Tuning the lattice parameter a of ZnHgS2 (P6_3mc) through the pressure

The question was what pressure brings the lattice parameter a of ZnHgS2 (P6_3mc) to 3.8828 Å, give or take 0.0050 Å. I searched for the answer with r2SCAN in VASP. I can't choose the setting freely. The runs can be done at 0, 1.5, 3 and 4.5 GPa and at no other values.

I started at 0 GPa and got 3.9742 Å. The last result was too high, and since pressure usually shortens the lattice parameters, 1.5 GPa was the sensible next setting. That run gave 3.9407 Å. From a linear estimate based on the last two results, the target should lie near 4.1 GPa. I ran the closest available setting, 4.5 GPa, and got 3.8801 Å. Close enough to the target, so I stopped here.